### Searching films that contain aluminium for a wanted value of net spin moment per atom

We searched among 9 films that contain aluminium for one with a net spin moment per atom of 0.418 μB, within 0.050 μB, calculating the net spin moment per atom of one candidate at a time with r2SCAN in the unnamed code. We took the crystal structures as previously relaxed with PBEsol. From earlier calculations, the density of states near the Fermi level was available for all candidates, as shown here.

| candidate | crystal structure | film | DOS within 0.2 eV of the Fermi level (states/eV per atom) |
|---|---|---|---|
| AlFe2Co(110) | – | 8 Å, Co at the surface | 0.78 |
| AlGaCo(001) | – | 8 Å, Ga at the surface | 0.29 |
| AlInCo4Cu2(001) | – | 8 Å, In at the surface | 0.62 |
| Al6Co5Ni4Cu5(110) | – | 10 Å, Ni at the surface | 0.54 |
| MnAl2Co(110) | P4/mmm | 5.9 Å | 0.54 |
| Al2Co3Si(001) | – | 12 Å, Si at the surface | 0.59 |
| AlFeCo(010) | – | 8 Å, Al at the surface | 0.52 |
| AlCo2(11-20) | P-3m1 | 4.0 Å | 0.75 |
| AlFe2Rh(110) | – | 8 Å, Rh at the surface | 0.63 |

For films that contain aluminium, earlier results indicated that a higher density of states near the Fermi level mostly went with a larger net spin moment per atom. We used this to choose among the candidates. Starting with AlFeCo(010), we found a net spin moment per atom of 1.359 μB. Being too high, the result led to the choice of AlGaCo(001), a crystal with a lower density of states near the Fermi level of 0.29 states/eV per atom, which yielded 0.432 μB. The result was within the tolerance of the target, which identified this crystal as the one sought.